**Looking through crystals that contain aluminium for a given effective hole mass**

Our task is to find, among 10 crystals that contain aluminium, a crystal with an effective hole mass of 1.938 mₑ, within 0.070 mₑ. Each candidate gets its own PBEsol calculation in Quantum ESPRESSO. We don't relax the structures in these runs. That step uses PBE, a different method, and happens first. We know the minimum direct gap of every candidate from earlier calculations. The table shows them.

| candidate | minimum direct gap (eV) |
|---|---|
| Sc2AlInN4 (P3m1) | 1.6 |
| YAlO3 (cubic perovskite) | 3.4 |
| Al2Ga3InP6 (Pm) | 1.4 |
| ScAl2GaN4 (Cm) | 3.1 |
| RbAlO2 (Pna2_1) | 3.6 |
| Al3InO6 (R3) | 3.5 |
| Al3GaIn2N6 (P3m1) | 1.0 |
| AlInS3 (P6_3/mmc) | 0.9 |
| AlGa2As3 (Imm2) | 0.6 |
| Al4AsP3 (R3m) | 2.1 |

If we look at earlier results for crystals that contain aluminium, a larger minimum direct gap mostly comes with a larger effective hole mass. We choose the next candidate with that in mind.

We begin with YAlO3 and get 0.741 mₑ. That lands too low. We choose RbAlO2, which has a larger minimum direct gap of 3.6 eV, and get 1.900 mₑ. This crystal fits 1.938 mₑ, and the search ends here after two runs.